## Screening films that contain gallium for a given electron affinity

The aim is to find which of 10 films that contain gallium has an electron affinity of 4.13 eV, within 0.03 eV. The electron affinity is calculated for one candidate at a time, with PBEsol in GPAW. Structural relaxation preceded these calculations and was done with PBE. For each candidate, the band gap is available from earlier calculations. The table that follows gives these values.

| candidate | crystal structure | film | band gap (eV) |
|---|---|---|---|
| GaAlSb2(11-20) | P3m1 | 4.4 Å | 1.43 |
| Ga4InP5(100) | Imm2 | 7.9 Å | 1.27 |
| AlGaO3(100) | C2/m | 5.9 Å | 2.94 |
| AlGa2As2P(010) | Imm2 | 4.0 Å | 1.78 |
| Al4GaAs2P3(100) | Imm2 | 7.9 Å | 1.28 |
| Al2GaAs3(100) | – | 10 Å, As at the surface | 0.78 |
| Al4GaAs5(100) | Imm2 | 6.1 Å | 0.30 |
| Al5Ga2N7(11-20) | – | 11 Å, Ga at the surface | 2.59 |
| GaSb(110) | – | 11 Å, Sb at the surface | 0.41 |
| GaIn2As3(100) | Imm2 | 8.5 Å | 0.93 |

Earlier results for films that contain gallium point to a relation between band gap and electron affinity. A larger band gap mostly comes with a smaller electron affinity. The search is guided by this relation.

The search starts with Al4GaAs5(100), which gives 5.04 eV. Since the result is too high, Al5Ga2N7(11-20) is chosen next for its larger band gap of 2.59 eV. It yields 3.51 eV. Line through the last two results: band gap ≈ 1.66 eV. Nearest candidate left is AlGa2As2P(010) at 1.78 eV. It gives 3.61 eV. A result that is too low calls for a smaller band gap. The candidate Al2GaAs3(100) has 0.78 eV. It yields 4.46 eV. A straight line through the last two results puts the target at a band gap of about 1.17 eV. Of the crystals left, Ga4InP5(100) comes nearest (1.27 eV) and gives 4.12 eV. The target was 4.13 eV, and this result lies within the tolerance. This crystal is therefore the one that was sought.